At what biaxial strain in the (001) plane does the mean nearest-neighbour distance of B4PN3 (Cm) come to 1.644 Å, within a tolerance of 0.001 Å? This is settled by calculations at the PBE level in CP2K 2026.2. Calculations are, however, available only at -1.5, -0.75, 0, +0.75 and +1.5 %, so the answer must be drawn from these settings alone.

A first calculation at 0 % produces 1.635 Å. It is known that stretching a crystal usually moves its atoms apart. As the result obtained so far is too low, the search moves accordingly to +0.75 %, where the value is 1.643 Å. This falls within the tolerance, and the search concludes after two runs.